Below, 15 crystals that contain tungsten are examined one at a time until one has an effective electron mass within 0.04 mₑ of 0.49 mₑ. Each effective electron mass is calculated with PBE in VASP. The band gap of each candidate is known from earlier calculations and is listed below.

```
candidate	structure	band gap (eV)
NbAgWO6	R3	1.921
ZrWO5	Pmm2	1.253
CsScWMoO8	P3m1	3.782
WMoTeO9	Amm2	1.068
ZrWN2O2	Pc	1.066
WMoO6	Amm2	1.418
WSO6	R-3	1.909
WTeO6	P4mm	0.253
WO3	Cmcm	1.345
WP2O8	Pnnm	1.738
NaLaW2O8	I-4	4.051
Rb2WO4	spinel	4.391
WSnO5	Pc	0.770
TiAg2WS6	R3	0.346
Ag6WSiO8	R3	0.738
```

Among crystals that contain tungsten, a larger band gap has mostly gone with a larger effective electron mass in earlier results. We use this to pick the next candidate.

For the first candidate, WO3, the effective electron mass comes out as 0.37 mₑ. Since the value falls short of the target, WP2O8 was taken next because of its larger band gap of 1.738 eV. The result is 1.04 mₑ. From a linear estimate based on the last two results, the target should lie at a band gap of roughly 1.415 eV. We take WMoO6, whose band gap of 1.418 eV is nearest, and get 0.47 mₑ. This crystal is the one the search was for. It took three runs to find it.